The goal is a Young's modulus of 146.69 GPa, with a tolerance of 7.00 GPa. We go through 13 crystals that contain oxygen one at a time and calculate the Young's modulus with MACE-MPA-0 in MACE.

Earlier calculations provide the following values of the formation energy for the candidates.

```
candidate,structure,formation energy (eV/atom)
AlRuBi2O6,P4/mmm,-1.5149
CaLa2TiO6,P2_1/c,-3.4599
Y2ScAg3O6,C2/m,-2.3929
NbPO5,P4/nmm,-2.5991
Sr3HfTi2O9,P-3m1,-3.3659
AgPt2BiO4,I4/mmm,-0.5252
CeNO4,Cmcm,-1.8196
MgZn3Cd3O7,Cm,-1.5363
Ti2ZnCdO6,R3,-2.4715
Hf2SiGeO8,C2/m,-2.8864
Al2InCuO4,P-6m2,-2.2098
TiGe3N4O2,P1,-0.9153
Sr2NbRuO6,P4/mbm,-2.4981
```

The search draws on earlier results for crystals that contain oxygen, which show that a higher formation energy mostly comes with a lower Young's modulus. A calculation on Hf2SiGeO8 opens the search and returns 293.76 GPa. This is too high, so the next candidate has a higher formation energy: TiGe3N4O2, at -0.9153 eV/atom. It gives 90.24 GPa. Joining the last two results by a straight line gives a formation energy of roughly -1.4620 eV/atom. We take AlRuBi2O6 (-1.5149 eV/atom), the nearest candidate left, and obtain 136.86 GPa. The last two results suggest, by a linear estimate, a formation energy of about -1.6413 eV/atom, so the next candidate is MgZn3Cd3O7 (-1.5363 eV/atom). Its result is 79.51 GPa. The result for MgZn3Cd3O7 increases the distance to the target, against expectation from its formation energy. The search proceeds with other candidates. Since the value is too low, the next choice is Y2ScAg3O6, with a lower formation energy of -2.3929 eV/atom. The calculation returns 84.82 GPa. To bring the result up toward the target, we choose a lower formation energy: Sr2NbRuO6 with -2.4981 eV/atom, giving 149.51 GPa. That identifies the crystal in question, which ends the search after six runs.